To find the share of Ge replaced by Hf at which Si3Ge3N8 (Imm2) attains a lattice parameter c of 8.8444 Å, within 0.0400 Å, we performed a series of PET-MAD-S 1.6 calculations with UPET 0.3.1. Since runs are possible only at 0, 33.3, 66.7 and 100 %, the answer is restricted to these values.

The search started from 33.3 %, which gives a value of 8.1382 Å.

With the value below the target and only one run available, we probed the dependence with a calculation at 100 %, which gives 8.8608 Å.

This value lies within the tolerance, so the search was complete after two runs.

If one interpolates between the runs, the target of exactly 8.8444 Å is reached near 98.5 %.